I look among 11 crystals of three elements for one with a longitudinal speed of sound of 7.09 km/s, within 0.10 km/s. Each candidate is calculated separately with MACE-MPA-0 in MACE. The mean atomic mass is known for all candidates. The table below shows it.

| candidate | mean atomic mass (u) |
|---|---|
| HfTi3N4 (Pm-3m) | 47.3 |
| Sn3Te2S (I4/mmm) | 107.2 |
| InNi2Ag (P-6m2) | 85.0 |
| Sc3S2N (Immm) | 35.5 |
| Si3Ge3Sn2 (Cm) | 67.4 |
| TaMnP2 (P-3m1) | 74.5 |
| HfCo3P2 (P6/mmm) | 69.5 |
| InPbS2 (P4/mmm) | 96.5 |
| Fe2CoPt (P4mm) | 91.4 |
| VMnN (I-4m2) | 40.0 |
| Fe2Co2Pd (R3m) | 67.2 |

Earlier results for crystals of three elements show that those with a higher mean atomic mass mostly have a lower longitudinal speed of sound. I use this to choose the next candidate.

I begin the search with InNi2Ag and obtain 4.02 km/s. The result is below the target. I therefore choose Sc3S2N, with a lower mean atomic mass of 35.5 u, and get 7.12 km/s. It matches the target of 7.09 km/s within the tolerance, so this is the crystal I was looking for.